The task is to find, among 10 crystals with the cubic perovskite structure, a crystal with a band gap of 3.59 eV. The tolerance is 0.20 eV. The calculations use PBE+U in SIESTA 5.4.2, one candidate at a time.

The table below gives the volume per atom for each candidate. These values come from earlier calculations.

| candidate | volume per atom (Å³) |
|---|---|
| CsMgF3 | 15.2 |
| CaTiO3 | 11.9 |
| CsCaF3 | 18.8 |
| CsMnF3 | 16.7 |
| SrHfO3 | 14.2 |
| MgTiO3 | 11.5 |
| TiGeO3 | 11.8 |
| KZnF3 | 13.9 |
| CsCdF3 | 18.4 |
| TiSnO3 | 12.5 |

Among crystals with the cubic perovskite structure, a larger volume per atom mostly goes with a larger band gap. Earlier results show this. We use it to choose the next candidate.

CsMgF3 is the first candidate. It gives a band gap of 6.69 eV.

This result is too high. A crystal with a smaller volume per atom is tried next. That is MgTiO3, with a volume per atom of 11.5 Å³. It gives 1.51 eV.

A straight line through the last two results puts the target at a volume per atom of about 13.0 Å³. Among the remaining candidates, TiSnO3 comes nearest, at 12.5 Å³. It gives 1.43 eV.

Against the rule of thumb, TiSnO3 moved the value away from the target. The volume per atom is therefore not the only thing that matters. The search proceeds. Since the result is too low, the next candidate has a larger volume per atom. It is SrHfO3, whose volume per atom is 14.2 Å³. The calculation gives 3.67 eV.

This crystal meets the target within the tolerance. No further candidates are needed.